The task is to find the biaxial strain in the (001) plane at which ZrHfTi2O8 (C222) has a volume per atom of 12.928 Å³, within 0.020 Å³. The calculations use PET-MAD-S 1.6 in UPET. Runs are possible only at 0, +1.5, +3 and +4.5 %.

A first calculation at 0 % yields 12.784 Å³.

So far the value is too low. It is known that stretching a crystal usually gives it more volume. This points to +3 % as the next setting. The result is 13.079 Å³.

The linear estimate from the last two runs is about +1.5 %. The next run uses the nearest available setting, +1.5 %, and gives 12.935 Å³.

This meets the target of 12.928 Å³. The search took three runs.